The aim was to find which of 8 point defects in crystals that contain tellurium had a defect formation energy of 2.640 eV, within 0.090 eV. The defect formation energy was calculated with LDA in GPAW, one candidate at a time.

Values of the outward shift of the neighbours, taken from earlier calculations, were available for all candidates and are listed below.

\begin{tabular}{lrrr}
\hline
candidate & crystal structure & defect & mean outward shift of neighbours (Å) \\
\hline
BaTe & rock salt & Ba vacancy, cell of 31 atoms & 0.080 \\
Na2Zn3Te4 & P-43m & Na vacancy (site 1 of 2), cell of 35 atoms & -0.260 \\
Ge2TeS & Cm & S vacancy, cell of 35 atoms & -0.088 \\
GaInTe2 & R-3m & Ga vacancy, cell of 27 atoms & -0.029 \\
Zn5TeC2 & P-62m & Zn vacancy (site 2 of 2), −2\% biaxial strain in the (0001) plane, cell of 23 atoms & -0.008 \\
BiSb3Te6 & – & Te vacancy (site 3 of 6), sheet, cell of 19 atoms & -0.150 \\
Cd6Te2SeS3 & P3m1 & Se-on-Te antisite (site 1 of 2), cell of 36 atoms & -0.134 \\
ScSnSbTe4 & – & Te vacancy (next to 3 Sb), sheet, cell of 27 atoms & -0.160 \\
\hline
\end{tabular}

The choice of candidates followed earlier results for point defects in crystals that contain tellurium, in which a larger outward shift of the neighbours mostly came with a higher defect formation energy.

The Se-on-Te antisite in Cd6Te2SeS3 was calculated first and gave -0.539 eV. A result that low called for a larger outward shift of the neighbours. The next candidate, the Ba vacancy in BaTe, with an outward shift of the neighbours of 0.080 Å, gave 2.639 eV. This crystal was the one sought, and no further candidates were examined.